Which of 10 crystals that contain indium has a band gap of 0.77 eV, within 0.08 eV? Candidates are calculated one at a time with rVV10 using Quantum ESPRESSO. Before these calculations, all structures had been relaxed with PBE. Below is the mean atomic mass of each candidate, known before the search.

| candidate | structure | mean atomic mass (u) |
|---|---|---|
| Ga3InP4 | R3m | 56.0 |
| AlIn4Sb2As3 | R3m | 95.5 |
| Sc2GaInN4 | Cmmm | 41.3 |
| Sc2InN3 | Immm | 41.1 |
| GaIn3Se6 | R3 | 88.8 |
| Sc4InN5 | Immm | 36.5 |
| LaInO3 | Pnma | 60.3 |
| In2PN | P3m1 | 68.7 |
| Al3InN4 | Pm-3m | 31.5 |
| AlIn3As4 | R3m | 83.9 |

Earlier results for crystals that contain indium show a trend. Those with a higher mean atomic mass mostly have a smaller band gap. This trend guides the choice of candidates.

The search starts with Al3InN4. The result is 2.02 eV. The value is too high. The next crystal, In2PN, has a higher mean atomic mass of 68.7 u. The result is 0.00 eV. By a straight line through the last two results, the target lies near a mean atomic mass of 54.5 u. The next candidate is Ga3InP4, with 56.0 u. It gives 0.77 eV. Ga3InP4 gives 0.77 eV, which meets the target.